**The thickness of a film with (100) faces at which SnO2 (P4_2/mnm) reaches a target minimum direct gap**

We ask at which thickness of a film with (100) faces the minimum direct gap of SnO2 (P4_2/mnm) reaches 3.14 eV within 0.02 eV, and answer this with HSE06@PBE calculations in GPAW 26.7.0. Before these calculations, the crystal structures are relaxed with PBEsol. We compute this quantity only at 4.8, 7.2, 9.5 and 11.9 Å.

The first run, at 4.8 Å, gives 3.43 eV. The search starts at one end of the range, where the value turns out too high. The remaining settings all lie on one side, and the run with 7.2 Å returns 3.30 eV. Moving further, to 9.5 Å, gives 3.15 eV, as the previous step went the right way but stopped short of the target. With this value inside the tolerance around the target of 3.14 eV, the search concludes.